### Degree of spin polarisation near the Fermi level of crystals of four elements and selection of a candidate

The aim is to identify which of 13 crystals of four elements has a degree of spin polarisation near the Fermi level of 29 %, within 3 %. The degree of spin polarisation near the Fermi level is calculated for one candidate at a time with PBE in GPAW 26.7.0.

The table below lists the mean nearest-neighbour distance of the candidates, as determined in earlier calculations.

```
candidate	structure	mean nearest-neighbour distance (Å)
InTlCo2Cu2	P-6m2	2.55
ZnCrGaFe	P4mm	2.58
Mn3CoNi2P3	Amm2	2.25
MnNiPdPt	Pmmm	2.68
MnInAgPd	F-43m	2.82
Fe3CoNi2P3	Amm2	2.23
ZnFeCoSi	F-43m	2.51
InFeAgPd	F-43m	2.79
ZnCrInFe	P4mm	2.66
MgZn2CuO4	P-42m	1.99
AlInCo2Cu2	P-6m2	2.44
HfVCoSi2	I-4m2	2.45
ZnCrAlFe	P4mm	2.57
```

For crystals of four elements, earlier results indicate that the degree of spin polarisation near the Fermi level is mostly lower where the mean nearest-neighbour distance is larger. The candidates are chosen on this basis.

1. MgZn2CuO4 was calculated first and yielded 100 %.
2. Since the value was above the target, ZnCrAlFe was tried next, with a larger mean nearest-neighbour distance of 2.57 Å. The result was 46 %.
3. A straight line through the last two results put the target at a mean nearest-neighbour distance of about 2.75 Å. Of the remaining candidates, InFeAgPd came nearest (2.79 Å) and gave 46 %.
4. To bring the value down, the search moved to a larger mean nearest-neighbour distance: MnInAgPd, with 2.82 Å, gave 28 %.

The value falls within the tolerance, so the search was stopped at this crystal.